### Searching crystals of space group I4/mmm for a target elastic constant C44

This search asks which of 11 crystals of space group I4/mmm has an elastic constant C44 of 147.51 GPa to within 5.00 GPa. Candidates are calculated one by one with PET-MAD-S 1.6, using UPET. Here are the mean nearest-neighbour distances of the candidates, from calculations done before.

\begin{tabular}{lr}
\hline
candidate & mean nearest-neighbour distance (Å) \\
\hline
SrCa2F6 & 2.393 \\
Sc2InN3 & 2.228 \\
Sc2GaN3 & 2.140 \\
Y2InN3 & 2.348 \\
TiAl3 & 2.706 \\
Sn3Te2S & 3.001 \\
YSc2InAs4 & 2.819 \\
Al3Mo2 & 2.584 \\
GaCu2 & 2.540 \\
Sc2AlN3 & 2.074 \\
YSc2N3 & 2.211 \\
\hline
\end{tabular}

Earlier results for crystals of space group I4/mmm show that those with a larger mean nearest-neighbour distance mostly have a lower elastic constant C44. This guides the choice of candidates.

We start with Sc2InN3, which gives 141.05 GPa. The result is below the target. Next is YSc2N3, with a smaller mean nearest-neighbour distance of 2.211 Å, which gives 144.73 GPa. This crystal is the one we were looking for.